Runs with WC in SIESTA 5.4.2 determine the biaxial strain in the (100) plane at which Fe5CoB6 (Amm2) has a maximum atomic spin moment of 1.60 μB, within 0.01 μB. Before these calculations, a relaxation with PBE fixed the crystal structures. Only the settings 0, +1.2, +2.4 and +3.6 % are available for this search.

A first run at 0 % returns 1.51 μB. The opening run takes the outermost setting and falls short of the target. No setting lies further out, so the next candidate is +1.2 %. It gives 1.59 μB. The value falls within the tolerance of the target, which ends the search.